We look for the biaxial strain in the (001) plane that brings the mean nearest-neighbour distance of Sc5InN6 (P2/m) to 2.253 Å, to within 0.001 Å, calculating with PBEsol in VASP. Calculations were possible only at 0, +0.8, +1.6 and +2.4 %.

We start at 0 %, which gives 2.227 Å. The value so far is too low. Since stretching a crystal usually moves its atoms apart, the next setting should lie on the side that corrects this, so we try +0.8 %, which gives 2.236 Å. A straight line through the last two runs reaches the target at about +2.31 %. The nearest available setting is +2.4 %, which gives 2.253 Å. The result is within the tolerance, so the search is complete after three runs in total.